Among 12 crystals that contain aluminium, we look for a formation energy of -0.659 eV/atom within 0.070 eV/atom, computing each candidate with PBEsol in the unnamed plane-wave code.

For each candidate, the volume per atom is known from earlier calculations. The table lists these values.

```
candidate,structure,volume per atom (Å³)
Al4SbPS3,P-6m2,20.5
LuScAl2O6,P-3m1,10.8
ScAl2In3N6,Cm,13.5
AlGaInAs2P,Cc,23.5
Al3Ga4InAs8,Pm,23.4
Al5In2Sb4AsP2,Cm,26.7
ScAlN2,R-3m,9.7
TiAlBi2O6,P4/mmm,11.4
Al2Ga3InAs6,P31m,23.5
TiTa2AlC2,P6_3/mmc,12.7
AlGa3In2SbAs5,Cm,25.4
Al3InAs4,Cm,24.1
```

Earlier results for crystals that contain aluminium show that those with a larger volume per atom mostly have a higher formation energy. This guides the choice of the next candidate.

We start with TiTa2AlC2. The calculation gives -0.745 eV/atom.

The result lies below the target. We move to a larger volume per atom and choose ScAl2In3N6 (13.5 Å³), which yields -0.694 eV/atom.

That is within the tolerance, so the search has found its crystal.